Determination of the share of Zn replaced by Cd at which HgZnTe2 (Cm) attains a prescribed volume per atom

The share of Zn replaced by Cd at which the volume per atom of HgZnTe2 (Cm) attains 30.9 Å³, to within 0.2 Å³, is to be determined. For this purpose, calculations are carried out with PBEsol using GPAW. The settings open to calculation are restricted to 0, 33.3, 66.7 and 100 %.

The search is begun at 33.3 %, where 32.0 Å³ is obtained. The value obtained is too high. To establish which way to go, a further run is carried out at 0 %, which yields 30.9 Å³. With this result the target of 30.9 Å³ is reached within the tolerance, and the search is ended.